# Searching among crystals that contain zinc for a chosen minimum direct gap

Here the search runs over 8 crystals that contain zinc: the aim is a minimum direct gap of 0.49 eV, within 0.02 eV, and each candidate is calculated on its own with PBEsol in VASP.

Earlier calculations already give the volume per atom of each candidate, as the table below shows.

\begin{tabular}{lr}
\hline
candidate & volume per atom (Å³) \\
\hline
Mg4ZnO5 (R-3m) & 9.415 \\
Mg2ZnCd3O6 (P2/m) & 11.818 \\
MgZn4Se5 (R3m) & 23.143 \\
Mg3Zn2S5 (I4/mmm) & 16.757 \\
Zn3CdTe4 (Amm2) & 29.496 \\
ZnCd4Te3Se2 (Imm2) & 30.482 \\
Zn2TeS (P-4m2) & 23.363 \\
ZnCd3S4 (P-43m) & 23.286 \\
\hline
\end{tabular}

For crystals that contain zinc, past results indicate that the volume per atom and the minimum direct gap tend to move in opposite directions. A larger volume per atom therefore points to a smaller minimum direct gap, which informs the next choice. For MgZn4Se5, the first crystal calculated, the minimum direct gap is 1.34 eV. To bring the value down, the next choice has a larger volume per atom: ZnCd4Te3Se2, at 30.482 Å³, giving 0.49 eV. With that result, the search has found its crystal, after two runs.